Which of the crystals that contain tungsten has the wanted Debye temperature

The question was which of these 13 crystals that contain tungsten has a Debye temperature of 597.44 K, give or take 10.00 K. I ran the candidates one by one with r2SCAN in the unnamed plane-wave code.

Each candidate's mean atomic mass was already available:

```
candidate     structure  mean atomic mass (u)
NbW                Cmmm                138.37
TiTaAlW           F-43m                109.91
WMoO6            P4/mmm                 46.97
VWC               I-4m2                 82.26
TaW7              Im-3m                183.48
Nb3Al2W3            R32                110.53
RuWSi      half-Heusler                104.33
VWC              Pmn2_1                 82.26
RuW2MoC4           Pmm2                 76.59
TaWSi2Ge2        P4/mmm                 94.37
Ta2PtW           P4/mmm                185.20
WMo3               P2/m                117.92
HfNb2WN4          P-6m2                 75.52
```

Earlier results for crystals that contain tungsten show that those with a higher mean atomic mass mostly have a lower Debye temperature. I used that to pick the next candidate.

1. First up was Nb3Al2W3. The result was 369.70 K.
2. That falls short. A crystal with a lower mean atomic mass should help, so I ran WMoO6, whose mean atomic mass is 46.97 u. It gave 662.41 K.
3. A straight line through the two latest results hits the target at a mean atomic mass of about 61.08 u. The best match left is HfNb2WN4, at 75.52 u, and it gave 592.54 K.

This one fits, so I stopped here.